The aim is to find the pressure at which the lattice parameter c of W2Sn2Se5S3 (P3m1) comes to 24.264 Å, within 0.070 Å. Calculations with PBE+D3(BJ) in VASP 6.6.1 are used for this. Runs may be made at 0, 2, 4, 6 and 8 GPa. No other settings are possible.

At 0 GPa, the first calculation yields 24.877 Å.
It is known that pressure usually shortens the lattice parameters. With the current value too high, this points to 4 GPa as the next setting, which gives 23.907 Å.
The last two runs, joined by a straight line, point to about 2.5 GPa. At 2 GPa, the nearest setting available, the result is 24.282 Å.
This meets the target: at 2 GPa, the value is 24.282 Å. In all, three runs were made.